LiZnFe2As2 (P4mm): reaching a target volume per atom by varying the strain along [001] under uniaxial stress

Search for LiZnFe2As2 (P4mm): at what strain along [001] under uniaxial stress is the volume per atom equal to 14.510 Å³, within 0.010 Å³? Each run is a MACE-MPA-0 calculation in MACE. Runs are available only at -1, 0, +1 and +2 %.

The search starts at +1 %. The result is 14.486 Å³. The value is too low, and stretching a crystal usually gives it more volume. So +2 % comes next. It gives 14.543 Å³. Result: no setting found. The target, 14.510 Å³, sits between the values for the neighbouring settings +1 % and +2 %. +1 % is nearest with 14.486 Å³. A linear estimate places 14.510 Å³ at about +1.4 %.